### Finding the thickness of a film with (11-20) faces that gives CoCu (WC type) a target mean nearest-neighbour distance

The goal is a mean nearest-neighbour distance of 2.388 Å, within 0.001 Å, for CoCu (WC type), and the setting we vary is the thickness of a film with (11-20) faces. All runs use MACE-MPA-0 in MACE. Only the settings 5, 6.2, 7.5 and 8.7 Å are available for runs, so the search is limited to these.

A first run at 8.7 Å comes out at 2.413 Å. Since the extreme setting we began with gave a value that was too high, the search could only proceed in one direction. Running 7.5 Å next gave 2.402 Å. The direction is right but the step was too small. Going further to 5 Å gives 2.388 Å. That is close enough to the target of 2.388 Å, and no further runs are needed.